# Pressure needed for a target lattice parameter c in SiS2 (I-42d)

Task: find the pressure at which the lattice parameter c of SiS2 (I-42d) reaches 8.712 Å, within 0.010 Å. Calculations with HSE06 in the unnamed code. Runs are available only at 0, 1.5, 3 and 6 GPa.

Run 1, at 0 GPa: 8.669 Å. Result of the first run is below the target. That run already sat at the limit of the range, so the search can only move one way. 3 GPa gives 8.710 Å. That meets the tolerance. No further runs needed.